Screening crystals of space group I-4m2 by maximum zone-centre phonon frequency without LO shift

Among 9 crystals of space group I-4m2, we want the one that reaches a maximum zone-centre phonon frequency without LO shift of 296.32 cm⁻¹, within 10.00 cm⁻¹. We compute the maximum zone-centre phonon frequency without LO shift with PET-OMat-S in UPET 0.3.1, one crystal after another. From earlier calculations we already have the volume per atom of each candidate, and we put them in a table.

\begin{tabular}{lr}
\hline
candidate & volume per atom (Å³) \\
\hline
TiNiRuSi2 & 14.1 \\
TiAgRu2 & 15.0 \\
Sc2GeTe2Se2 & 26.9 \\
Sr2MnReBi4 & 28.7 \\
ZrNiRuSi2 & 14.7 \\
HfNiRuSi2 & 14.5 \\
In2BSb2As & 27.6 \\
MgHg4S5 & 26.1 \\
Ga3As2N5 & 13.4 \\
\hline
\end{tabular}

Earlier results for crystals of space group I-4m2 show that those with a larger volume per atom mostly have a lower maximum zone-centre phonon frequency without LO shift. We use that to pick which candidate to try. First up is ZrNiRuSi2. It comes out at 488.67 cm⁻¹. That is too high, so we pick a crystal with a larger volume per atom: MgHg4S5, at 26.1 Å³, which gives 327.74 cm⁻¹. If we draw a straight line through the last two points, the target sits near a volume per atom of 28.3 Å³. The closest remaining candidate is Sr2MnReBi4, at 28.7 Å³, and it gives 181.36 cm⁻¹. We take a linear estimate through the last two results: a volume per atom of about 26.7 Å³. The best match left is Sc2GeTe2Se2, at 26.9 Å³, which gives 205.85 cm⁻¹. So here is where the search ends. The results so far and the rule we follow put the volume per atom we want between 26.1 Å³ and 26.9 Å³, but none of the untried candidates falls in that window. The closest we get is MgHg4S5's, at 327.74 cm⁻¹.